The question in this part is which of 13 crystals that contain nitrogen has a mean nearest-neighbour distance of 2.17 Å, within 0.03 Å, where the mean nearest-neighbour distance is calculated for one candidate at a time with PET-MAD-S 1.6+D3(BJ) in UPET.

For each candidate, the mean atomic mass is already known, as shown in the table below.

| candidate | structure | mean atomic mass (u) |
|---|---|---|
| Hf3Si3N8 | C2 | 52.3 |
| AlBAsN | P-6m2 | 31.7 |
| Ga4P3N | P-43m | 48.2 |
| Hf3Si3N8 | R3 | 52.3 |
| Si2CN4 | Aea2 | 17.7 |
| GaAl3N4 | Pm | 25.8 |
| Al3GaB2N6 | P1 | 21.4 |
| ZnGeN2 | Pna2_1 | 41.5 |
| Sc2GaB3N6 | Cm | 23.0 |
| Al7As2P3N2 | Cm | 32.8 |
| SiGe4SnN8 | Pm | 39.2 |
| AgC2N3 | Cmcm | 29.0 |
| AlB3N4 | Cm | 14.4 |

The choice of candidates was guided by earlier results for crystals that contain nitrogen, which show that those with a higher mean atomic mass mostly have a larger mean nearest-neighbour distance as well.

The search begins with Al3GaB2N6, for which the calculation gives 1.69 Å.

As this is too low, a crystal with a higher mean atomic mass was needed, so Ga4P3N (mean atomic mass of 48.2 u) came next and gave 2.15 Å.

As this falls within the allowed deviation from 2.17 Å, this crystal is the one that was sought, and the search stopped here.